Target: transverse speed of sound of MgO (rock salt) equal to 3.155 km/s ± 0.100 km/s, varying the share of Mg replaced by Zn. Method: PBEsol, run in VASP 6.6.1. Runs can be performed at 0, 25, 50, 75 and 100 %, and at no other setting.

The search begins at 0 %, where the value obtained is 5.964 km/s. With 50 %, the next run gives 4.272 km/s. This setting was chosen because the first run, made at the outermost available setting, gave a value above the target, which leaves settings on one side only. Assuming a straight line through the last two results, the target lies near 83 %. The run is made at the closest available setting, 75 %, and gives 3.674 km/s. A straight line through the two most recent runs puts the target at roughly 97 %. The next run uses 100 %, the closest possible setting, and yields 3.168 km/s. The result lies within the tolerance, so the search ends here.